The aim here is to find the biaxial strain in the (001) plane for which SiGeSnN4 (Pm) has a volume per atom of 13.004 Å³, to within 0.030 Å³. Calculations were carried out with VASP 6.6.1 at the PBE level. Runs are available at -2, -1, 0, +1 and +2 % and at no other settings.

At 0 %, the calculated value is 13.310 Å³. The value obtained so far is too high. Since stretching a crystal usually gives it more volume, the next run was made at −1 %, which gives 13.151 Å³. A straight line through the last two runs reaches the target at about −1.9 %. The nearest available setting is −2 %, which gives 12.991 Å³. As this falls within the tolerance, the search stops, having taken three runs in total.